# Selecting from crystals that contain caesium by band gap

This example searches 9 crystals that contain caesium for a band gap of 0.504 eV, within 0.100 eV. Using VASP with HSE06, we calculate the candidates one by one.

Each candidate's formation energy has been calculated before, and the values are summarised below.

| candidate | structure | formation energy (eV/atom) |
|---|---|---|
| CsPbI3 | Cmcm | -1.206 |
| CsRbS | P4/nmm | -0.975 |
| CsBaI3 | Cmcm | -1.966 |
| CsNa2Bi | Heusler | -0.399 |
| CsRb3Pb4Br12 | Im-3m | -1.406 |
| CsPbI3 | Pnma | -1.217 |
| CsZnP | P-6m2 | -0.453 |
| CsCaI3 | Cmcm | -1.842 |
| Cs2Sn2O3 | R-3m | -1.420 |

Earlier results for crystals that contain caesium show that those with a higher formation energy mostly have a smaller band gap, and this guides the choice of candidates. The search starts with CsBaI3, which gives 4.764 eV. This is too high, so a crystal with a higher formation energy comes next: CsNa2Bi, with -0.399 eV/atom. It gives 0.553 eV. Since the result lies within the tolerance of the target, this is the crystal we were searching for.